For BaZr2PbO6 (Pmm2), the biaxial strain in the (001) plane is varied until the density reaches 6.74 g/cm³ within 0.01 g/cm³, with each run calculated by LAK in VASP. The choice is limited to 0, +1, +2 and +3 %, because runs were possible only at these settings.

We start at 0 %, which gives 6.81 g/cm³.

Up to this point the value was too high. It is known that stretching a crystal usually lowers its density, so the search moved to +2 % and obtained 6.65 g/cm³.

A linear estimate based on the last two runs points to about +0.9 %. We therefore run at +1 %, the closest available setting, and obtain 6.74 g/cm³.

The difference from the target is within the tolerance, and the search was complete after three runs.

The table below lists all runs described above, in the order in which they were made.

```json
[
  {"strain (%)": 0, "density (g/cm³)": 6.81},
  {"strain (%)": 2, "density (g/cm³)": 6.65},
  {"strain (%)": 1, "density (g/cm³)": 6.74}
]
```